ScTaSn2O6 (Fm-3m): volume per atom against pressure

For ScTaSn2O6 (Fm-3m), the volume per atom should be 11.966 Å³, within 0.060 Å³. Which pressure gives this? PBEsol calculations in GPAW are used to find out. The available settings are 0, 5, 10 and 20 GPa, and no others.

First run: 0 GPa. Result: 13.156 Å³. The current value is too high. Physics tells us that pressure lowers the volume per atom. This points to 10 GPa, which gives 12.493 Å³. Draw a straight line through the last two results. It meets the target near 17.9 GPa. So the next run is at 20 GPa, which gives 11.974 Å³. The value lies within the tolerance, so we stop.